The question is at which biaxial strain in the (0001) plane the band gap of Sc2InN3 (P-3m1) reaches 1.123 eV, within 0.004 eV. I answered it with PBE calculations in Quantum ESPRESSO. For this one, runs can be done at -0.8, 0, +0.8 and +1.6 % and nowhere in between.

I started at 0 %, which gives 1.065 eV. This falls short of the target. To find out which way to move, the next run is at −0.8 %, and it comes out at 1.004 eV. Drawing a straight line through the last two points puts the target near +0.76 %. The closest setting I can use is +0.8 %, and it gives 1.122 eV. This is within tolerance. The answer is +0.8 %, giving 1.122 eV, found after three runs.